### Searching crystals that contain tantalum for a desired effective electron mass

Our target is an effective electron mass of 1.119 mₑ, within 0.030 mₑ, among 10 crystals that contain tantalum. Candidates are calculated one at a time with PBEsol in VASP 6.6.1.

For reference, the table below lists the minimum direct gap of each candidate, taken from earlier calculations.

| candidate | structure | minimum direct gap (eV) |
|---|---|---|
| NaLiTaNbSe6 | R3 | 0.4 |
| TaBi2SbO8 | P2/c | 2.6 |
| Y2TaNbO8 | Pnc2 | 3.1 |
| Rb3TaO8 | I-42m | 3.3 |
| Ta2MoO8 | Cmm2 | 1.6 |
| Li2TaNbO6 | P4/m | 2.3 |
| TaBi2PO8 | P2/c | 3.9 |
| Ca2Ta2O7 | Fd-3m | 2.4 |
| SrTaNO2 | P4mm | 0.9 |
| Mg4Ta2S9 | P-3c1 | 1.0 |

We are guided by earlier results for crystals that contain tantalum, in which a larger minimum direct gap mostly came with a larger effective electron mass.

The first candidate is Rb3TaO8, with an effective electron mass of 1.318 mₑ. This is too high, so we turn to a crystal with a smaller minimum direct gap: TaBi2SbO8, whose minimum direct gap is 2.6 eV. It gives 1.121 mₑ. This meets the target of 1.119 mₑ within the tolerance, so the search ends with this crystal.